**A search over the biaxial strain in its plane for a target maximum zone-centre phonon frequency without LO shift of MoSe2 (single layer)**

At which biaxial strain in its plane does MoSe2 (single layer) attain a maximum zone-centre phonon frequency without LO shift of 338.34 cm⁻¹ within 0.50 cm⁻¹? I address this question with MACE-MPA-0+D3(BJ) in MACE. For this question I was limited to -2, -1, 0, +1 and +2 %.

At −2 %, the first calculation yields 341.71 cm⁻¹.

My first result, obtained at one limit of the settings, exceeded the target. With only one direction left to explore, I ran 0 % next and obtained 338.56 cm⁻¹.

This matches the target of 338.34 cm⁻¹ within the tolerance, so I stopped the search after two runs.